The search covers 11 crystals that contain mercury and looks for a minimum direct gap of 0.680 eV within 0.040 eV. Each candidate is calculated in turn with PBE in CP2K 2026.2.

The mean atomic mass of each candidate is already known:

| candidate | structure | mean atomic mass (u) |
|---|---|---|
| Zn5HgSe3S3 | P3m1 | 71.72 |
| HgHF | half-Heusler | 73.53 |
| Mg2HgSe2S | Imm2 | 73.20 |
| HgPb3Se4 | R-3m | 142.26 |
| Zn3Cd2HgS6 | P3m1 | 67.83 |
| Na2HgS2 | I4/mmm | 62.14 |
| La4ZnHgSe8 | I-4 | 103.81 |
| HgPbS2 | I4/mcm | 117.98 |
| HgPbSeS | Pmm2 | 129.71 |
| CdHgTeS | P2 | 118.16 |
| ZnHgPb6Se8 | P2/m | 133.81 |

Earlier results for crystals that contain mercury indicate that those with a higher mean atomic mass mostly have a smaller minimum direct gap, and the search uses this.

1. Starting with Na2HgS2, the result is 1.786 eV.
2. Too high. A candidate with a higher mean atomic mass is next, HgPbSeS (129.71 u), which gives 0.877 eV.
3. Since the value is too high, the next candidate is HgPb3Se4, whose mean atomic mass is higher (142.26 u). Result: 0.388 eV.
4. The linear estimate from the last two results is a mean atomic mass of about 134.77 u. The closest candidate left is ZnHgPb6Se8, at 133.81 u, which gives 0.671 eV.

The search stops here, since this crystal matches 0.680 eV.